This workflow looks for the volume per atom that brings the pressure of TiC (CsCl type) to −3.6 GPa, with a tolerance of 1.0 GPa. The calculations use PBE in the unnamed code. No run can be made at settings other than 9.184, 9.619, 9.913, 9.924 and 10.187 Å³.

The starting point is 10.187 Å³, and the result there is −5.6 GPa. The current result is too low. Since a smaller volume means a higher pressure, the next setting is chosen on the side that corrects this, which is 9.913 Å³. It gives 0.0 GPa. With the target between the values found at 9.913 Å³ and 10.187 Å³, the search continues at 9.924 Å³, in between. The result is −0.2 GPa. Since 9.924 Å³ and 10.187 Å³ are neighbours among the available settings and their results bracket −3.6 GPa without either being within the tolerance, no setting satisfies the search. The best available is 10.187 Å³, at −5.6 GPa. Linear interpolation gives about 10.090 Å³ for the target.